Which of these 12 films with (001) faces has an electron affinity of 3.932 eV, within 0.100 eV? To find out, we calculate the electron affinity candidate by candidate, with LDA in SIESTA 5.4.2.

For reference, we list the band gap of each candidate. These values come from earlier calculations.

<table>
<tr><th>candidate</th><th>crystal structure</th><th>film</th><th>band gap (eV)</th></tr>
<tr><td>Mg2ZnCdO4(001)</td><td>–</td><td>12 Å, Cd at the surface</td><td>0.64</td></tr>
<tr><td>Sr2Ca3Cl10(001)</td><td>–</td><td>10 Å, Sr at the surface</td><td>4.98</td></tr>
<tr><td>Ge(001)</td><td>diamond</td><td>8.5 Å, H-capped</td><td>1.23</td></tr>
<tr><td>AgCl(001)</td><td>–</td><td>8 Å, Ag at the surface</td><td>1.13</td></tr>
<tr><td>Hf3Si2O10(001)</td><td>–</td><td>8 Å, Si at the surface</td><td>3.21</td></tr>
<tr><td>Zn3Hg2F10(001)</td><td>–</td><td>8 Å, Hg at the surface</td><td>2.47</td></tr>
<tr><td>Sn(001)</td><td>diamond</td><td>6.5 Å, H-capped</td><td>1.21</td></tr>
<tr><td>CaSO4(001)</td><td>Cmcm</td><td>3.5 Å</td><td>5.18</td></tr>
<tr><td>Hf3V2O10(001)</td><td>–</td><td>8 Å, V at the surface</td><td>0.36</td></tr>
<tr><td>Ba2Ca3Cl10(001)</td><td>–</td><td>10 Å, Ba at the surface</td><td>4.63</td></tr>
<tr><td>HfO2(001)</td><td>–</td><td>8 Å, Hf at the surface</td><td>3.16</td></tr>
<tr><td>Si(001)</td><td>diamond</td><td>5.4 Å, H-capped</td><td>1.83</td></tr>
</table>

For films with (001) faces, earlier results suggest a simple trend: the band gap and the electron affinity tend to move in opposite directions, so a larger band gap mostly means a smaller electron affinity. We let this trend guide the search.

We start the search with Mg2ZnCdO4(001) and obtain 4.117 eV. Since the value is too high, the next candidate should have a larger band gap. We take AgCl(001), with 1.13 eV, which gives 4.405 eV. Against our rule of thumb, AgCl(001) takes us away from the target. Other factors besides the band gap must matter, and we proceed with the search. We are above the target, and a crystal with a larger band gap comes next: Si(001), at 1.83 eV. Its result is 3.569 eV. The last two results give a linear estimate. The target should lie at a band gap of about 1.53 eV. Among those left, Ge(001) is closest at 1.23 eV. It yields 3.608 eV. The result is below the target. We therefore choose a candidate with a smaller band gap, namely Sn(001) at 1.21 eV, and obtain 3.921 eV. This is close enough to the target, so we have found the crystal in question.